Tuning the band gap of Zr4HfO10 (R-3m) by changing the pressure

Using PBEsol in the unnamed code, we will search for the pressure at which the band gap of Zr4HfO10 (R-3m) comes to 3.48 eV, allowing a deviation of 0.01 eV. For this question, the allowed settings are 0, 5, 10, 15 and 20 GPa. A run at any other setting is not possible.

To begin, a run at 0 GPa yields 3.35 eV. At this point the search has one direction open: the first run used an end setting and its value was too low. So 10 GPa is next, and it gives 3.44 eV.

Using a straight line through the two latest results, the estimate is about 14.4 GPa. The closest setting we can use is 15 GPa, and it yields 3.48 eV. We are now within the tolerance, which ends the search after three runs.